### Strain along [010] under uniaxial stress required for a given volume per atom of Si4GeC5 (Cm)

Calculations with GFN1-xTB in tblite 0.8.0 determine which strain along [010] under uniaxial stress brings the volume per atom of Si4GeC5 (Cm) to 11.55 Å³, within 0.02 Å³. The available settings are restricted to -1.5, 0, +1.5 and +3 %.

A first calculation at 0 % gives 11.46 Å³. +3 % is chosen next because the value so far is too low and stretching a crystal usually gives it more volume. It gives 11.66 Å³. A straight line through the last two runs reaches the target at about +1.4 %. The nearest available setting is +1.5 %, which gives 11.56 Å³. That lies within the tolerance, so no further run is needed. Total: three runs.